The task is to find the share of Ta replaced by Bi at which Ta3CN2 (Amm2) has a lattice parameter c of 5.2596 Å, to within 0.0050 Å. The calculations use PBE in VASP. Only the following settings are available for runs: 0, 5.56, 8.33 and 16.67 %.

At 0 %, the starting point, the result is 5.2216 Å. An initial calculation at the limit of the range gave a value below the target. Only settings in one direction are therefore left, and 5.56 % follows with 5.2562 Å. That is within the tolerance, and the search is complete.